Which of these 8 crystals of space group P-4m2 that contain nitrogen has a density of states near the Fermi level of 0.829 states/eV per atom, give or take 0.020 states/eV per atom? One candidate at a time, PBE calculations in CP2K 2026.2 answer that. Below is the mean atomic mass of each candidate, which is known in advance.

```
candidate  mean atomic mass (u)
KLiMoN2                    34.0
KNbCuN2                    44.7
FeCoN2                     35.7
InAsN2                     54.4
KAgPbN2                    76.4
KCuPbN2                    67.6
B2SbN                      39.3
RbMnCuN2                   46.4
```

The choice is guided by a trend seen in earlier results for crystals of space group P-4m2 that contain nitrogen: a higher mean atomic mass mostly goes with a higher density of states near the Fermi level. The first candidate is RbMnCuN2, and its density of states near the Fermi level comes out as 0.374 states/eV per atom. Since the result is below the target, I picked KCuPbN2, with a higher mean atomic mass of 67.6 u, and got 0.820 states/eV per atom. With that, the search is over, since this crystal meets the target within tolerance.